Goal: a shear modulus of 36.6 GPa, to within 4.0 GPa. The candidates are 13 crystals with the cubic perovskite structure. PBE calculations in VASP 6.6.1 are run for one at a time.

Each candidate has a known formation energy. These values come from earlier calculations and are listed below.

```
candidate,formation energy (eV/atom)
AlSbO3,-1.863
ScInO3,-1.785
LiPbI3,-0.657
TiBiO3,-1.980
KPbCl3,-1.450
RbGeBr3,-1.158
KMnF3,-2.579
YTiO3,-2.981
CsHgCl3,-1.188
MgTiO3,-2.524
MnTlF3,-2.155
MgTaO3,-2.245
SrHfO3,-3.376
```

A rule from earlier results applies to crystals with the cubic perovskite structure. Those with a higher formation energy mostly have a lower shear modulus. So the formation energy guides the choice. Candidate one is TiBiO3. Its calculated shear modulus is 43.9 GPa. Above target, so the search turns to a higher formation energy. AlSbO3 has -1.863 eV/atom and gives 113.7 GPa. The result for AlSbO3 moved away from the target. The rule of thumb failed here. Formation energy is not all that counts. The search goes on. Since the value is too high, the search moves to LiPbI3, whose formation energy is higher at -0.657 eV/atom. Its result is 5.0 GPa. The linear estimate is a formation energy of about -1.008 eV/atom. Nearest among the rest is RbGeBr3, with -1.158 eV/atom. Its result is 11.9 GPa. This falls short. A lower formation energy should help, so ScInO3 is tried. Its formation energy is -1.785 eV/atom, its result 38.3 GPa. Close enough. This is the crystal with a result near 36.6 GPa, and no more candidates are needed.